## Tuning the mean nearest-neighbour distance of CoNiRu2Si8 (P4mm) through the pressure

The aim of this part of the work was to locate the pressure for which the mean nearest-neighbour distance of CoNiRu2Si8 (P4mm) equals 2.363 Å within a tolerance of 0.003 Å. The calculations were carried out with PET-OMat-S in UPET. Since runs are possible only at 0, 3, 6 and 12 GPa, the answer is restricted to these values.

An initial calculation at 0 GPa yields 2.377 Å. It is known that pressure usually brings the atoms closer together. As the current result was too high, this pointed to 6 GPa as the next setting, and the run there gave 2.349 Å.

Drawing a straight line through the last two points suggests that the target is reached at roughly 3.0 GPa. At the nearest available setting, 3 GPa, the calculation yields 2.362 Å. The result is thus within the tolerance, and the search concluded after three runs in total.

For completeness, every run discussed in this section is collected in the following table, arranged in the order in which it was carried out.

```
pressure (GPa)  mean nearest-neighbour distance (Å)
0                                             2.377
6                                             2.349
3                                             2.362
```